The aim is a density of 3.40 g/cm³ (tolerance 0.01 g/cm³) for BaAl4 (I4/mmm), to be reached by varying the biaxial strain in the (001) plane. Calculations use r2SCAN+D3(BJ) in GPAW. Runs can be carried out only at 0, +1.5, +3 and +4.5 %, with no intermediate settings.

A first calculation at 0 % returns 3.49 g/cm³.

The value obtained so far is too high. It is known that stretching a crystal usually lowers its density, so the search moves to +3 % and obtains 3.36 g/cm³.

A straight line through the last two runs reaches the target at about +2.1 %. The nearest available setting, +1.5 %, gives 3.42 g/cm³.

The target of 3.40 g/cm³ is bracketed by the neighbouring settings +1.5 % and +3 %, and no setting lies in between. Of the two, +1.5 % comes closer with 3.42 g/cm³, still outside the tolerance. Linear interpolation suggests about +2.0 %.

All runs described above are listed below in the order performed.

| strain (%) | density (g/cm³) |
|---|---|
| 0 | 3.49 |
| 3 | 3.36 |
| 1.5 | 3.42 |